Searching among crystals of space group P2/m for a given shear modulus

This section searches 17 crystals of space group P2/m for a crystal with a shear modulus of 111 GPa, to within 6 GPa. Each candidate in turn is calculated in UPET with PET-OMAD-S. The table that follows lists the formation energy of each candidate, taken from earlier calculations.

```
candidate,formation energy (eV/atom)
HfTi7N8,-1.95
Al6Cu2Ag,0.05
NbVMo2,-0.06
Zn3Pt4Sn3,-0.43
Ag3AuSn4,-0.05
Al2CuPt,-0.50
Hf5Nb3N8,-1.67
ScTaMo2,0.09
ScAlIn2N4,-0.68
VW3Si8,-0.47
Cu5Pt,-0.07
Sn2Pb2P2BrCl,-0.38
Ag3PtSn4,-0.14
Y2ScAlN4,-1.64
YScAlN3,-1.59
NbWMo2,-0.05
Ti3TaNb2C6,-0.84
```

In the search that follows, one guide is the trend seen earlier for crystals of space group P2/m: where the formation energy is higher, the shear modulus is mostly lower.

1. We begin with Hf5Nb3N8, which gives 146 GPa.
2. The result lies above the target. The next candidate therefore has a higher formation energy, namely YScAlN3 at -1.59 eV/atom, and gives 131 GPa.
3. This is too high, so a crystal with a higher formation energy comes next: Ti3TaNb2C6, with -0.84 eV/atom. It gives 158 GPa.
4. Against expectation, the calculation for Ti3TaNb2C6 leads away from the target. Since the formation energy does not account for everything, more candidates have to be tried. With the last value too high, Ag3PtSn4 is taken next, as its formation energy (-0.14 eV/atom) is higher. The calculation yields 21 GPa.
5. The linear estimate from the last two results is a formation energy of about -0.60 eV/atom. Closest to this among those left is ScAlIn2N4 at -0.68 eV/atom, giving 108 GPa.

That matches the target of 111 GPa within the tolerance, so this is the crystal that was looked for.